Task: find the biaxial strain in its plane at which HfTaTe4 (single layer) has a film height of 3.614 Å (tolerance 0.007 Å). Calculations are run with PBE in GPAW 26.7.0. Only the settings 0, +1, +2 and +3 % are available for calculation.

A first run at 0 % gives 3.632 Å. With the first value too high and the first setting already at the edge of the range, all remaining candidates lie on one side. The run at +1 % followed, giving 3.599 Å. No setting meets the tolerance. The target of 3.614 Å lies between the results for 0 % and +1 %, which are neighbouring settings, but neither result is close enough. The closest is +1 %, with 3.599 Å. A straight line between the two results reaches the target at about +0.5 %.